At which thickness of a hydrogen-capped film with (10-10) faces does the electron affinity of SiC (wurtzite) reach 1.79 eV, to within 0.02 eV? Calculations with r2SCAN in VASP answer the question. The available runs cover 8, 10.7, 13.3 and 16 Å and nothing in between.

Starting from 16 Å, the calculation gives 2.19 eV. An extreme setting was tried first, and the result was too high. The settings on the far side of it do not exist, so the search turns to 13.3 Å. This run gives 2.11 eV. The value moved toward the target without reaching it. Going further on, to 10.7 Å, gives 1.99 eV. The last step was in the right direction but too small. Pushing on to 8 Å gives 1.78 eV. With the target reached within the tolerance, no further runs are needed. In total the search took four runs.